## Locating the strain along [100] under uniaxial stress at which SiO2 (rutile) reaches a set density

The aim is to find the strain along [100] under uniaxial stress at which SiO2 (rutile) has a density of 4.20 g/cm³, to within 0.01 g/cm³. Calculations use PBEsol in VASP. Only the settings -3, -1.5, 0, +1.5 and +3 % can be computed, and the search is restricted to them.

We start at 0 % and obtain 4.23 g/cm³. So far the result is too high. It is known that stretching a crystal usually lowers its density. This points to +1.5 % as the next setting, which yields 4.20 g/cm³. That meets the target of 4.20 g/cm³ within the tolerance. The search ends after two runs.